### Which shear strain between [0001] and [11-20] gives KSn2AsBr2 (P-6m2) the wanted mean nearest-neighbour distance

Calculations with PET-MAD-S 1.6 in UPET 0.3.1 serve to determine the shear strain between [0001] and [11-20] at which KSn2AsBr2 (P-6m2) reaches a mean nearest-neighbour distance of 3.0611 Å, within 0.0020 Å. The accessible settings are limited to 0, +1.2, +2.4 and +3.6 %, and no intermediate values can be run.

At 0 %, the first run gives 3.0839 Å. With the first run at the end of the available range and its result too high, all remaining candidates lie on one side. +2.4 % is tried next and gives 3.0622 Å. That result lies within the tolerance, so the search stops here after two runs.